The effective hole mass of crystals of space group P1: a search for a set value

We look for an effective hole mass of 0.26 mₑ, within 0.05 mₑ, among 9 crystals of space group P1. Each candidate is calculated separately. The method is r2SCAN, the program GPAW. We already have the band gap for all candidates from earlier calculations. They are listed below.

```
candidate      band gap (eV)
CdAg2HgAs2S6           1.666
In2CdSe3S              1.529
Mg3ZnSi2Ge2N8          3.736
Zn3Cd2HgS6             1.665
Al2GaInSb4             0.744
Zn4SiGeSn2N8           1.681
Zn3CdHg2S6             1.370
MgZnCdO3               1.502
Hf3Si6Ge3N16           3.479
```

Earlier results for crystals of space group P1 show a pattern. Those with a larger band gap mostly have a larger effective hole mass. We use this to choose the next candidate.

The search begins with MgZnCdO3, which gives 0.85 mₑ.

This lies above the target. So we move to a smaller band gap. Al2GaInSb4 has 0.744 eV and gives 0.13 mₑ.

This lies below the target. So we move to a larger band gap. Zn3CdHg2S6 has 1.370 eV and gives 0.36 mₑ.

The search ends here without a match. From the results so far and the rule behind the search, the wanted crystal should have a band gap between 0.744 eV and 1.370 eV. No untried candidate falls in that range. The closest result was that of Zn3CdHg2S6, at 0.36 mₑ.